Finding the biaxial strain in the (0001) plane that gives Cd2SO (P3m1) the wanted density

At which biaxial strain in the (0001) plane does the density of Cd2SO (P3m1) come to 5.247 g/cm³, within 0.009 g/cm³? We answer this with calculations using rev-vdW-DF2 in CP2K 2026.2. The settings available for the runs were 0, +1.2, +2.4 and +3.6 %, and no others.

Starting with +1.2 %, we get 5.302 g/cm³. The value so far is too high. Since stretching a crystal usually lowers its density, the next setting should lie on the side that corrects this, so we try +2.4 %, which gives 5.245 g/cm³. Since the result now agrees with the target within the tolerance, no further runs are needed. Between the runs, an interpolation gives about +2.36 % for exactly 5.247 g/cm³.